### Searching among crystals of space group I4_1/amd for a target effective electron mass

Calculations with r2SCAN in VASP are used, one candidate at a time, to find which of 11 crystals of space group I4_1/amd has an effective electron mass of 0.25 mₑ to within 0.03 mₑ. From earlier calculations, the band gap is available for every candidate. These values appear in the table that follows.

| candidate | band gap (eV) |
|---|---|
| CaAg2O2 | 1.648 |
| HfCdN2 | 1.016 |
| LiInS2 | 1.379 |
| HfSiS4 | 2.057 |
| LiBiTe2 | 0.462 |
| SrAg2O2 | 1.784 |
| HfGeO4 | 4.962 |
| NaBiO2 | 1.213 |
| TiO2 | 2.486 |
| CaHfN2 | 0.530 |
| BaAg2O2 | 2.157 |

Among crystals of space group I4_1/amd, a larger band gap has mostly gone with a larger effective electron mass in earlier results, and the choice of candidates follows this.

1. First, CaAg2O2 is calculated, giving an effective electron mass of 0.88 mₑ.
2. Too high a result points to a smaller band gap, and LiBiTe2, at 0.462 eV, is calculated next, yielding 0.06 mₑ.
3. From a straight line through the last two points, a band gap of about 0.737 eV should meet the target. The nearest candidate left is CaHfN2, at 0.530 eV, giving 0.18 mₑ.
4. Since the value is too low, a crystal with a larger band gap is chosen next. This is NaBiO2, with 1.213 eV, and it gives 0.28 mₑ.

Since the result is close enough to the target of 0.25 mₑ, this is the crystal sought, found after four runs.